The pressure of Be (bcc) should come to 0.5 GPa (tolerance 1.0 GPa). The volume per atom is varied, and each setting is calculated with r2SCAN in VASP. The available settings are 6.89, 7.816, 8.066, 8.142, 8.455 and 8.768 Å³, and no others can be run.

Starting at 8.142 Å³, the calculation gives −4.5 GPa. So far the value is too low. Known from physics: a smaller volume means a higher pressure. Next run uses 7.816 Å³ and gives 0.2 GPa. Target reached, and the search ends after two runs.